Searching crystals that contain oxygen for a chosen density

To find which of 10 crystals that contain oxygen reaches a density of 6.27 g/cm³, to within 0.05 g/cm³, the candidates go through r2SCAN calculations in VASP one at a time. The mean atomic masses of all candidates are known from the start:

\begin{tabular}{lrr}
\hline
candidate & structure & mean atomic mass (u) \\
\hline
YTaNbAlO8 & P2 & 43.1 \\
ZnAl3GaCdO8 & R3m & 32.6 \\
Zr2SiGeO8 & Pmmm & 34.3 \\
BaSrZnWO6 & F-43m & 57.0 \\
In4CO4 & Cmc2\_1 & 59.5 \\
LaYSi2O7 & C2/c & 36.0 \\
Sr2LiReO6 & Fm-3m & 46.4 \\
LaScAg2O4 & P2/m & 58.0 \\
Y2TaNbO8 & C2 & 48.3 \\
Nb2SbAsO8 & P1 & 42.5 \\
\hline
\end{tabular}

Earlier results for crystals that contain oxygen show that those with a higher mean atomic mass mostly have a higher density. This guides the choice of the next candidate. The search starts with Nb2SbAsO8, whose density turns out to be 5.24 g/cm³. The result is too low. Aiming higher, we pick a candidate with a higher mean atomic mass, namely BaSrZnWO6 with 57.0 u, and obtain 7.25 g/cm³. If the last two results are joined by a straight line, the target falls at a mean atomic mass of roughly 49.9 u. Of the remaining crystals, Y2TaNbO8 (48.3 u) is nearest, and it yields 6.52 g/cm³. A linear estimate from the last two results points to a mean atomic mass near 45.3 u. The closest remaining candidate is Sr2LiReO6, with 46.4 u, and its result is 6.35 g/cm³. A straight line through the last two results puts the target at a mean atomic mass of about 45.5 u. Of the crystals left, YTaNbAlO8 comes nearest, at 43.1 u, and gives 6.24 g/cm³. That matches the target of 6.27 g/cm³ within the tolerance, so the search ends with this crystal.